**Finding the biaxial strain in the (001) plane at which ZrNbN2 (P4/mmm) attains a chosen volume per atom**

At what biaxial strain in the (001) plane does ZrNbN2 (P4/mmm) reach a volume per atom of 12.12 Å³, within 0.03 Å³? I addressed this with a series of PBE calculations in CP2K. Calculations can be carried out only at the following settings: 0, +1.2, +2.4 and +3.6 %.

The first run, at 0 %, gave 11.44 Å³. Given that stretching a crystal usually gives it more volume, and that the value so far was too low, the appropriate next setting was +2.4 %. At this setting I found 11.86 Å³. The last two runs, joined by a straight line, point to about +3.9 %. At +3.6 %, the closest available setting, I obtained 12.10 Å³. This is close enough to 12.12 Å³ to fall within the tolerance, so no further runs were needed.